The aim is to find, among 13 crystals of space group P-6c2, a crystal whose band gap on the k-point mesh is 1.99 eV to within 0.10 eV. The band gap on the k-point mesh was computed with PBE+U in VASP 6.6.1, one candidate at a time. Zero stands for any gap under 0.1 eV. From earlier calculations, the formation energy of each candidate is known. We list these values here.

| candidate | formation energy (eV/atom) |
|---|---|
| KMnBe3F9 | -3.411 |
| Gd5Pb3C | -0.508 |
| EuSi3GeO9 | -3.049 |
| EuSi4O9 | -3.262 |
| RbVMn3O9 | -1.764 |
| RbCoP3O9 | -2.513 |
| RbCaV3O9 | -2.604 |
| CsMn3MoO9 | -1.768 |
| RbVSi3O9 | -2.906 |
| BaCrSi3O9 | -3.045 |
| RbMnHg3F9 | -2.129 |
| KZn3FeF9 | -2.624 |
| TaCr3TlO9 | -2.170 |

The choice is guided by earlier results for crystals of space group P-6c2: those with a higher formation energy mostly have a smaller band gap on the k-point mesh. Starting with RbVMn3O9, we obtain a band gap on the k-point mesh of 0.13 eV. The result falls short of the target, which points to a crystal with a lower formation energy. For RbVSi3O9, with -2.906 eV/atom, the value is 1.64 eV. From the last two results, a straight line suggests a formation energy of about -3.171 eV/atom. The nearest candidate still available is EuSi4O9, with -3.262 eV/atom, and its result is 2.63 eV. A linear estimate from the last two results places the target near a formation energy of -3.032 eV/atom. The closest remaining candidate is BaCrSi3O9, at -3.045 eV/atom, which gives 1.09 eV. The linear estimate based on the last two results is a formation energy of about -3.172 eV/atom. We therefore calculated EuSi3GeO9, whose formation energy of -3.049 eV/atom is the closest among those left, and obtained 2.05 eV. This crystal is the one we were looking for, and the search ends here.